### A target band gap among crystals of space group Pmm2

Among 11 crystals of space group Pmm2, a crystal with a band gap of 3.27 eV within 0.10 eV is sought. The band gap is calculated for one candidate at a time, with PW91 in SIESTA. The crystal structures had been relaxed beforehand with PBEsol.

For every candidate, the mean atomic mass is available in advance, as listed here.

```
candidate    mean atomic mass (u)
SrCaZr2O6                      41
La4Mn3RuSi4                    78
Ga3AlAs4                       67
La4Mn3CoSi4                    74
Fe2Co3Ni                       58
BaSrZr2O6                      50
SrZr2PbO6                      57
AlIn3Sb2N2                     80
SrZr2SnO6                      48
Mg2ZrTiO6                      28
La4Mn3FeSi4                    74
```

The choice is guided by earlier results for crystals of space group Pmm2, in which a higher mean atomic mass mostly came with a smaller band gap. The first candidate is Ga3AlAs4, with a calculated band gap of 0.82 eV. With the result too low, SrCaZr2O6 is calculated next, as its mean atomic mass of 41 u is lower. The value obtained is 3.31 eV. The crystal sought is thereby found, and no further candidates are examined.